### Selecting by formation energy among crystals that contain niobium

I sought, among 9 crystals that contain niobium, a crystal with a formation energy of 0.46 eV/atom within 0.04 eV/atom. The formation energy was computed with r2SCAN in GPAW, one candidate at a time.

The table below gives the mean nearest-neighbour distance for each candidate, as obtained in earlier calculations.

```
candidate	structure	mean nearest-neighbour distance (Å)
Nb6InPb	Pm-3	2.7331
NbW	R-3m	2.8042
HfNbRu2Mo4	P4/mmm	2.7361
Hf2Ti2NbC5	Imm2	2.2159
Ta2NbSb	Ama2	2.7128
Ti3NbO8	Pmm2	1.8689
NbRh	Pmma	2.7468
NbWSiC	R3m	2.2681
TaNbCN	P4/mmm	2.2135
```

For crystals that contain niobium, previous results indicate that the formation energy is mostly higher when the mean nearest-neighbour distance is larger. This tells me which candidate to take next.

1. A first calculation, for Ta2NbSb, gives −0.23 eV/atom.
2. Since the value falls short of the target, the next candidate should have a larger mean nearest-neighbour distance. I chose NbW (2.8042 Å) and obtained 0.44 eV/atom.

That matches the target of 0.46 eV/atom, and the search among the crystals is complete.